The aim was to find the biaxial strain in the (001) plane at which the volume per atom of ScNbGe2O6 (Amm2) reached 13.28 Å³, within 0.02 Å³. This was done with PET-MAD-S 1.6 calculations in UPET. Runs were possible at -3, -2, -1 and 0 % and at no intermediate or further settings.

The first value obtained, at 0 %, was 13.61 Å³. Because stretching a crystal usually gives it more volume, and the value obtained so far was too high, the appropriate next setting was -1 %. It gave 13.50 Å³. A linear estimate from the last two runs put the target at about -3.0 %, so the next run was made at the nearest available setting, -3 %. It gave 13.29 Å³. The search was therefore finished, having reached 13.28 Å³ within the tolerance.